## Status of the search among crystals of space group Cm for a wanted shear modulus

This search covers 11 crystals of space group Cm. The target is a shear modulus of 51 GPa, with a tolerance of 4 GPa, and I calculate the candidates singly with SevenNet-l3i5 in SevenNet.

For each candidate, the volume per atom from earlier calculations is listed below.

```json
[
  {"candidate": "TiTa2NbC4", "volume per atom (Å³)": 11.036},
  {"candidate": "Ga5InSb3AsP2", "volume per atom (Å³)": 26.328},
  {"candidate": "MgZn2Cd2HgO6", "volume per atom (Å³)": 14.760},
  {"candidate": "ZnCdHg4Te3Se3", "volume per atom (Å³)": 32.467},
  {"candidate": "CoCu", "volume per atom (Å³)": 11.451},
  {"candidate": "ZrHfN2", "volume per atom (Å³)": 11.970},
  {"candidate": "Y2SiGeO7", "volume per atom (Å³)": 13.979},
  {"candidate": "Mg2TiSiO6", "volume per atom (Å³)": 11.277},
  {"candidate": "ScAl2GaO6", "volume per atom (Å³)": 10.279},
  {"candidate": "Rb6ScAlO6", "volume per atom (Å³)": 21.557},
  {"candidate": "Cu2GeSe3", "volume per atom (Å³)": 22.422}
]
```

Earlier results for crystals of space group Cm show that those with a larger volume per atom mostly have a lower shear modulus, and I used this to guide my choice. First I calculated Cu2GeSe3, and the shear modulus is 15 GPa. Since the result is too low, I moved to MgZn2Cd2HgO6, whose volume per atom is smaller at 14.760 Å³. The result is 25 GPa. The value is below the target. I therefore chose TiTa2NbC4, with its smaller volume per atom of 11.036 Å³, and got 174 GPa. Drawing a straight line through the two latest results suggests a volume per atom of roughly 14.110 Å³. The closest remaining crystal is Y2SiGeO7, at 13.979 Å³, which yields 51 GPa. I therefore ended the search here, since this is the crystal I set out to find.